### Search among crystals that contain phosphorus for a target bulk modulus

Which of 10 crystals that contain phosphorus has a bulk modulus of 37.4 GPa within 4.0 GPa? Candidates are calculated one after the other with PET-OMAD-S in UPET.

Values of volume per atom for each candidate, from earlier calculations, are listed below.

```
candidate    structure  volume per atom (Å³)
Al2AsP           F-43m                  21.6
AlIn3SbAsP2         Cm                  26.8
K2Be2AsP         P-6m2                  21.2
Sn3P4           P6_3/m                  28.6
LaScP2          P4/mmm                  23.0
B5Sb2P3            R3m                  14.0
GaB4P2N3           R3m                   9.2
LuPO4         I4_1/amd                  11.7
AlGa4P5          I-4m2                  20.2
In4As3P            R3m                  27.5
```

Earlier results show that bulk moduli of crystals that contain phosphorus mostly fall as their volumes per atom rise. The choice of candidates follows this.

The first candidate is LuPO4. Its bulk modulus comes out as 116.3 GPa. Above target. Next is Al2AsP, with a larger volume per atom (21.6 Å³). Result: 75.7 GPa. Since the value is above the target, AlIn3SbAsP2 is chosen next for its larger volume per atom of 26.8 Å³. It yields 57.4 GPa. The result exceeds the target. The next candidate has a larger volume per atom: Sn3P4 (28.6 Å³), which gives 37.6 GPa. With this result the target of 37.4 GPa is met. This is the crystal sought.